The question is at which biaxial strain in the (001) plane the density of DyPtBi (half-Heusler) reaches 12.187 g/cm³, within 0.010 g/cm³. I answer it with PBE calculations in the unnamed plane-wave code. For this check, calculations are possible at -1, -0.5, 0, +0.5 and +1 % only, and I cannot add intermediate settings.

Starting point: 0 %, with a result of 12.082 g/cm³.

It is known that stretching a crystal usually lowers its density. The value I have is too low, so I stepped to −1 % on the appropriate side and obtained 12.180 g/cm³. That meets the target within tolerance. I ended the search after two runs.